In this section I look for the biaxial strain in the (111) plane that brings the mean nearest-neighbour distance of SrSnO3 (cubic perovskite) to 2.181 Å, within 0.002 Å, with calculations done in VASP at the PBEsol level. Only the settings -1.5, 0, +1.5 and +3 % were available for the runs.

The search begins at 0 %, where the result is 2.200 Å.

It is known that stretching a crystal usually moves its atoms apart. As the current value was too high, this pointed towards -1.5 %, and that run returned 2.182 Å.

As this falls within the allowed deviation from 2.181 Å, the search stopped here, having taken two runs in total.